The task here is to find, among 13 films that contain lead, a crystal whose surface energy is 0.582 J/m² within 0.030 J/m². Each candidate is calculated in turn with PBE in the unnamed plane-wave code.

As a starting point, earlier calculations supply the mean nearest-neighbour distance of each candidate, summarised below.

| candidate | crystal structure | film | mean nearest-neighbour distance (Å) |
|---|---|---|---|
| PbSe(001) | rock salt | 15.6 Å | 2.98 |
| SnPbTe2(010) | C2/m | 4.6 Å | 3.00 |
| SrNb2PbO6(100) | I-42m | 11.5 Å | 2.09 |
| Sn4PbTe4Se(110) | I4mm | 9.6 Å | 2.98 |
| Sn4PbTe2S3(11-20) | R3m | 6.5 Å | 2.70 |
| Sn3PbO8(010) | Cmmm | 3.5 Å | 2.05 |
| SnPb4Te2S3(010) | I4mm | 12.5 Å | 2.86 |
| SiGe2Pb(11-20) | R3m | 8.5 Å | 2.51 |
| SiGe2Pb3C6(10-10) | P31m | 15.6 Å | 2.01 |
| Si4Ge5Pb(100) | I-4m2 | 4.1 Å | 2.46 |
| BaAu2PbO4(010) | C2/m | 7.6 Å | 2.09 |
| Na2Au2GePb(010) | Cm | 4.6 Å | 2.72 |
| SnPb4S5(100) | I4/mmm | 8.5 Å | 2.74 |

We know from earlier results that, within films that contain lead, a larger mean nearest-neighbour distance usually comes with a lower surface energy, and we let this guide the choice.

We begin with SnPb4S5(100), whose surface energy comes out at 0.219 J/m².

To raise the value, the next candidate is Si4Ge5Pb(100), with a smaller mean nearest-neighbour distance, namely 2.46 Å. Its result is 0.631 J/m².

The linear estimate from the last two results is a mean nearest-neighbour distance of about 2.49 Å. Among the remaining crystals, SiGe2Pb(11-20), with 2.51 Å, is nearest, and its value is 0.565 J/m².

With this value inside the tolerance, the search is complete after three runs, and this crystal is the one sought.